## Crystals of space group C2/m that contain iodine screened for a target formation energy

The question addressed here is which of 9 crystals of space group C2/m that contain iodine reaches a formation energy of -1.51 eV/atom, with a tolerance of 0.05 eV/atom. It is answered by calculating the formation energy with PBEsol in Quantum ESPRESSO, candidate by candidate.

The mean atomic mass of each candidate is already known and is listed below.

| candidate | mean atomic mass (u) |
|---|---|
| Ca6AsP2I3 | 63 |
| CrP4H12ICl2 | 19 |
| In2IBr | 109 |
| Ca6As2PI3 | 67 |
| Cs6RbKI4Br4 | 109 |
| RbK5I6 | 87 |
| CrH12IN4Cl2 | 16 |
| Bi4INO4 | 104 |
| CrAs4H12ICl2 | 28 |

The search is guided by earlier results for crystals of space group C2/m that contain iodine: in these, a higher mean atomic mass is mostly accompanied by a lower formation energy.

RbK5I6 is taken as the starting candidate, and its formation energy is found to be -1.63 eV/atom. This lies below the target. With its lower mean atomic mass of 67 u, Ca6As2PI3 is calculated next and gives -1.52 eV/atom. At -1.52 eV/atom, the result for Ca6As2PI3 meets the target, and the search concludes after two runs.